**A search of crystals of space group Cmc2_1 for a given density**

We seek, among 9 crystals of space group Cmc2_1, a crystal whose density is 3.68 g/cm³ to within 0.20 g/cm³. Each candidate is calculated in turn using PET-OMat-S in UPET.

For all candidates, the mean atomic mass is available beforehand:

```
candidate    mean atomic mass (u)
Na2SiO3                      20.3
BaCa2Sb2                     92.2
TaNbN2                       75.5
Sc2AlN3                      26.5
MgCd2S3                      57.6
Pd3PtSi4                     78.3
Li2La2Si2Pb                  79.3
PdAs                         90.7
NaSi2N3                      20.2
```

For crystals of space group Cmc2_1, earlier results indicate that the density is mostly higher where the mean atomic mass is higher. The choice of candidates follows this trend. The first candidate is Li2La2Si2Pb. Its density comes out as 5.64 g/cm³. The value exceeds the target, so the choice moves to a lower mean atomic mass. MgCd2S3 (57.6 u) gives 3.81 g/cm³. This crystal is the one sought, and the search ends.